The candidates are 12 films that contain lithium, and the target is an electron affinity of 0.70 eV, within 0.09 eV. Calculations with PBEsol+D3(BJ) in GPAW treat them one at a time. Structural relaxation preceded these calculations and used PBEsol.

For each candidate, the band gap is known from earlier calculations and appears in the following table.

```
candidate       crystal structure                    film  band gap (eV)
Li5BrCl4(010)                Immm                   5.1 Å           5.40
LiMgN(101)               P4_2/mmc                  11.5 Å           1.28
LiBr(11-20)                     –  8 Å, Br at the surface           5.04
Li2BrCl(11-20)                  –  8 Å, Cl at the surface           5.30
Li2BrF(11-20)                   –   8 Å, F at the surface           4.88
LiGaO2(001)              P4_12_12                   9.6 Å           2.70
KLiZnS2(100)                I-4m2                   7.8 Å           2.62
LiAlO2(001)              P4_12_12                   9.4 Å           3.83
LiInSe2(110)                I-42d                   6.3 Å           1.81
Li2IBr(11-20)                   –   8 Å, I at the surface           4.55
NaLiH4N2(010)                Fdd2                  10.5 Å           2.33
LiZnP(110)                      –  8 Å, Li at the surface           1.28
```

Among films that contain lithium, a larger band gap mostly goes with a smaller electron affinity, according to earlier results. The search uses this trend to pick the next candidate.

1. The search opens with LiZnP(110), at 2.77 eV.
2. Since the result exceeds the target, the next choice is LiBr(11-20), whose band gap of 5.04 eV is larger. It yields 2.16 eV.
3. A value that is too high calls for a larger band gap, so Li5BrCl4(010), whose band gap is 5.40 eV, is calculated next, giving 0.74 eV.

This crystal meets the target of 0.70 eV, so the search ends after three runs.